We want to find the strain along [100] under uniaxial stress at which HfTi7Si8 (Pm) has a volume per atom of 14.970 Å³, allowing a tolerance of 0.009 Å³. The calculations use r2SCAN in the unnamed plane-wave code. Only the settings -2.4, -1.6, -0.8 and 0 % were available for the runs.

At 0 %, the starting point, the result is 15.034 Å³. With the value too high, the choice of the next setting follows from the fact that stretching a crystal usually gives it more volume. Accordingly, -0.8 % is tried next, and it yields 14.970 Å³. This is within the tolerance, and the search ends with two runs in total.